The question here is which of 11 crystals that contain phosphorus has a mean nearest-neighbour distance of 2.832 Å, to within 0.030 Å. I calculated the mean nearest-neighbour distance of the candidates one after another with PBEsol, using Quantum ESPRESSO 7.5.

I list below the mean atomic mass of each candidate, which is known in advance.

```
candidate  structure  mean atomic mass (u)
CdP2O6         P-31m                    30
AlPbP           P3m1                    88
HfPN3           Amm2                    50
Ca2AuP          Cmcm                    77
Li4PC2N3        Amm2                    12
Cu2AgPSe4      I-42m                    73
AlGaSbP         Pmm2                    62
TaGaP          P-62m                    94
CrP        NiAs type                    41
Mg3P2          P-3m1                    27
SiP2C         Pmn2_1                    26
```

For crystals that contain phosphorus, previous results indicate that the mean nearest-neighbour distance is mostly larger when the mean atomic mass is higher. This guided my selection. The first candidate was CrP, for which I obtained a mean nearest-neighbour distance of 2.300 Å. Since the result is below the target, the next candidate was Ca2AuP, with a higher mean atomic mass of 77 u. This gave 2.816 Å. The crystal thus meets the criterion, and the search was complete after two runs.